# Volume per atom of NiRuSiGe (P2_1) as a function of strain along [001] under uniaxial stress

We want the strain along [001] under uniaxial stress that brings the volume per atom of NiRuSiGe (P2_1) to 13.00 Å³. A deviation of up to 0.01 Å³ is accepted. The runs use MACE-MPA-0, in MACE 0.3.16. Only a fixed set of settings is allowed: 0, +0.75, +1.5 and +2.25 %.

To begin, we take 0 %. This yields 12.94 Å³. So far the value is too low. Since stretching a crystal usually gives it more volume, the search moves to +1.5 %. The result is 13.00 Å³. This is within the tolerance, so the search ends.